### A search among crystals that contain magnesium for a given effective hole mass

It is asked which of 11 crystals that contain magnesium has an effective hole mass of 1.471 mₑ, within 0.050 mₑ. The effective hole mass is calculated with AM05 in VASP for one candidate at a time. The crystal structures had been relaxed beforehand with r2SCAN. For each candidate, the band gap has already been calculated. The values are given below.

<table>
<tr><th>candidate</th><th>structure</th><th>band gap (eV)</th></tr>
<tr><td>MgCd3O4</td><td>Cmc2_1</td><td>0.521</td></tr>
<tr><td>MgTiZnSnO6</td><td>R3</td><td>2.811</td></tr>
<tr><td>MgCd5Te4Se2</td><td>P3m1</td><td>0.454</td></tr>
<tr><td>Y2MgP2Br2</td><td>R3m</td><td>1.196</td></tr>
<tr><td>Mg2ZnCd5O8</td><td>Cm</td><td>0.555</td></tr>
<tr><td>Na2Mg2SbP</td><td>Cm</td><td>0.408</td></tr>
<tr><td>MgZn3O4</td><td>Cmc2_1</td><td>1.388</td></tr>
<tr><td>Mg2Zn5CdO8</td><td>P1</td><td>1.116</td></tr>
<tr><td>CaMg3C8</td><td>Immm</td><td>1.934</td></tr>
<tr><td>MgZnCd2O4</td><td>Cmc2_1</td><td>0.654</td></tr>
<tr><td>Na4Mg4Sb3P</td><td>Cm</td><td>0.503</td></tr>
</table>

Among crystals that contain magnesium, earlier results indicate that the effective hole mass is mostly larger where the band gap is larger. The candidates are selected with this in mind.

As the first candidate, MgCd5Te4Se2 is taken. Its effective hole mass comes out as 0.219 mₑ. The value is too low. The next candidate is therefore MgTiZnSnO6, whose band gap is larger, at 2.811 eV, and for which 1.492 mₑ is obtained. This crystal is therefore the one that was sought, and the search ends.